Searching crystals of four elements for a target effective hole mass

Can one of 13 crystals of four elements reach an effective hole mass of 1.198 mₑ? A match within 0.060 mₑ counts. We test candidates one after another with PBEsol, run in VASP. Earlier calculations give the band gap of each candidate. The table lists them.

```
candidate            band gap (eV)
Sr2Ca2GeSn (Pmn2_1)          0.318
Al5SbAs2P2 (P1)              1.144
Ti2SiSnO8 (Pmmm)             1.293
Al5GaSbAs5 (Pm)              0.719
LaYAl2O6 (Fm-3m)             3.048
TiSnPb2O6 (I4mm)             2.433
HfCdB2O6 (R-3)               3.874
Ba2ZrGeO6 (Amm2)             2.101
KZr2BiO6 (Amm2)              3.414
Ag6BiPS6 (R3)                0.977
CaZrGa2O6 (R32)              3.470
Zn2Cd3HgTe6 (P1)             0.505
Ga2CuPS2 (I-4m2)             0.437
```

Among crystals of four elements, a larger band gap mostly goes with a larger effective hole mass, according to earlier results. The search uses this to pick the next candidate.

TiSnPb2O6 comes first. It gives 0.613 mₑ.

To bring the value up, we need a larger band gap. HfCdB2O6 has 3.874 eV and gives 1.143 mₑ.

The result is within the tolerance of the target value. This crystal is the answer.